# Target effective hole mass for Sc3GaO6 (R3): search over the pressure

This page records a search for the pressure that gives Sc3GaO6 (R3) an effective hole mass of 1.235 mₑ, within 0.010 mₑ. All runs were made with PBEsol in the unnamed plane-wave code. The runs are restricted to 0, 5, 10 and 20 GPa.

First, 0 GPa is tried. This gives 1.305 mₑ. Too high a value was returned by the first run, made at an extreme setting. This left settings on a single side, of which 5 GPa was taken next. It gave 1.233 mₑ. With this, the target of 1.235 mₑ is met within the tolerance, and the search is ended.